Calculations with r2SCAN in VASP 6.6.1 are used to search 10 films that contain aluminium for a band gap of 1.42 eV, within 0.10 eV. One candidate is calculated at a time. Values of the mean nearest-neighbour distance from earlier calculations are available for all candidates and are tabulated below.

| candidate | crystal structure | film | mean nearest-neighbour distance (Å) |
|---|---|---|---|
| AlGa4Sb2As3(11-20) | R3m | 4.1 Å | 2.46 |
| Al2Ga3Sb5(100) | Imm2 | 8.7 Å | 2.65 |
| Al2Se3(010) | Cc | 13.4 Å | 2.35 |
| TaAlO4(110) | I4_1md | 6.9 Å | 1.87 |
| AlCuRu(110) | half-Heusler | 9.9 Å | 2.44 |
| Ta2Al3Ru5(110) | – | 11 Å, Ta at the surface | 2.59 |
| GaAlN2(100) | Pca2_1 | 13.6 Å | 1.86 |
| Al4PN3(11-20) | P3m1 | 6.5 Å | 1.88 |
| Al2InP3(11-20) | P3m1 | 4.0 Å | 2.32 |
| Al4SbAs2P(11-20) | P3m1 | 6.1 Å | 2.42 |

Earlier results for films that contain aluminium show that those with a larger mean nearest-neighbour distance mostly have a smaller band gap. This guides the choice of the next candidate.

The search begins with Al2InP3(11-20). Its band gap is calculated as 2.52 eV. With the result too high, a candidate with a larger mean nearest-neighbour distance is selected, namely Ta2Al3Ru5(110) at 2.59 Å. It yields 0.00 eV. A linear estimate from the last two results places the target near a mean nearest-neighbour distance of 2.44 Å. The closest remaining candidate is AlCuRu(110), at 2.44 Å. Its result is 0.00 eV. With the result too low, a candidate with a smaller mean nearest-neighbour distance is selected, namely Al2Se3(010) at 2.35 Å. It yields 2.41 eV. The linear estimate based on the last two results corresponds to a mean nearest-neighbour distance of approximately 2.39 Å. The next candidate is therefore Al4SbAs2P(11-20), with 2.42 Å, which gives 0.99 eV. The results to date indicate that the sought crystal would have its mean nearest-neighbour distance in the range 2.35 Å to 2.42 Å. This follows from the rule that directed the search. Of the candidates still untried, none falls within this range. The best result obtained was 0.99 eV, for Al4SbAs2P(11-20).